Among 10 crystals of three elements, we seek one whose maximum zone-centre phonon frequency without LO shift equals 684.0 cm⁻¹ within 20.0 cm⁻¹, evaluating the candidates one after another with r2SCAN in the unnamed plane-wave code. The table below gives the known mean atomic mass of each candidate.

<table>
<tr><th>candidate</th><th>structure</th><th>mean atomic mass (u)</th></tr>
<tr><td>ZnCd2Se3</td><td>Cc</td><td>87.9</td></tr>
<tr><td>La5Pb3C</td><td>P6_3/mcm</td><td>147.6</td></tr>
<tr><td>V2Zn5In</td><td>C222</td><td>68.0</td></tr>
<tr><td>LaScGe</td><td>I4/mmm</td><td>85.5</td></tr>
<tr><td>Y5GaN6</td><td>P-6m2</td><td>49.9</td></tr>
<tr><td>Ta6As5P</td><td>P-62m</td><td>124.3</td></tr>
<tr><td>SiGeO4</td><td>P2_1</td><td>27.5</td></tr>
<tr><td>CoAs6Te2</td><td>P-62m</td><td>84.9</td></tr>
<tr><td>Zn3SeS2</td><td>P3m1</td><td>56.5</td></tr>
<tr><td>LaNbO4</td><td>I4_1/a</td><td>49.3</td></tr>
</table>

The choice of candidates was guided by earlier results for crystals of three elements, in which a higher mean atomic mass mostly came with a lower maximum zone-centre phonon frequency without LO shift.

We begin with LaNbO4, which gives 807.3 cm⁻¹. Since the result lies above the target, we turn to a crystal with a higher mean atomic mass, namely V2Zn5In (68.0 u), which yields 243.3 cm⁻¹. Following a linear estimate of about 53.4 u for the mean atomic mass, we choose Zn3SeS2, the closest remaining candidate at 56.5 u, and obtain 334.2 cm⁻¹. To raise the result, we choose a crystal with a lower mean atomic mass, Y5GaN6 at 49.9 u, which gives 748.0 cm⁻¹. Taken together, the results so far and the rule that guided the search place the wanted crystal at a mean atomic mass between 49.9 u and 56.5 u, yet none of the candidates still untried falls in that interval. The closest result came from Y5GaN6, at 748.0 cm⁻¹, and the search ends here after four runs.